I want to find which of 12 films that contain sodium has an electron affinity of 2.858 eV, within 0.100 eV. I calculate the electron affinity for one candidate at a time with PBEsol in GPAW.

The band gap for every candidate is known from previous runs. Here they are:

```
candidate           crystal structure                     film  band gap (eV)
Na4H2ClF(11-20)                     –    7 Å, F at the surface            2.9
NaBiS2(11-20)                    R-3m                    4.0 Å            2.3
NaNbO3(11-20)                     R3c                    5.5 Å            3.3
CsK3Na2Br6(11-20)                   –   7 Å, Na at the surface            3.8
NaAgO2(100)                      C2/m                    8.4 Å            0.6
KNa2Cl3(010)                     Immm                   11.8 Å            5.0
NaS(11-20)                   P6_3/mmc                   11.2 Å            1.2
Na2CdSnSe4(010)                  C2/m                    6.0 Å            0.7
NaSrAs(10-10)                   P-62m                   20.2 Å            0.5
NaLi2H3(10-10)                  P-3m1                    7.9 Å            2.1
K3Na2Bi5S10(11-20)                  –  10 Å, Na at the surface            1.1
Na2MgCl4(100)                    Pbam                   10.3 Å            3.9
```

Previous results for films that contain sodium link a larger band gap with a smaller electron affinity in most cases, and I choose the next candidate with that in mind.

The first candidate is NaNbO3(11-20), and its electron affinity comes out as 2.501 eV.

That is too low, so next is a crystal with a smaller band gap: Na4H2ClF(11-20), at 2.9 eV. It gives 1.053 eV.

The rule of thumb fails for Na4H2ClF(11-20): the result moved away from the target. There is more to it than the band gap. To bring the value up I chose NaAgO2(100), whose band gap of 0.6 eV is smaller. Its result is 4.802 eV.

The last two results point, along a straight line, to a band gap near 1.8 eV. I ran NaLi2H3(10-10), whose band gap is 2.1 eV, and got 1.387 eV.

Linear estimate: band gap about 1.5 eV. Nearest remaining: NaS(11-20), 1.2 eV. Result: 2.918 eV.

That matches 2.858 eV within tolerance, so I have my crystal.